The question here is at which strain along [11-20] under uniaxial stress the uniaxial stress of TaSi5SnC5 (P3) reaches 6.42 GPa, within 0.70 GPa. We answer it with PET-OMat-S calculations in UPET. The settings available for a run are -3, -1.5, +1.5 and +3 %, and nothing in between.

The first run, at +1.5 %, gives 3.47 GPa. The current result is too low. It is known that more stretching needs more tensile stress, so the search continues with +3 %. This gives 6.68 GPa. That is close enough to 6.42 GPa, and the search ends after two runs.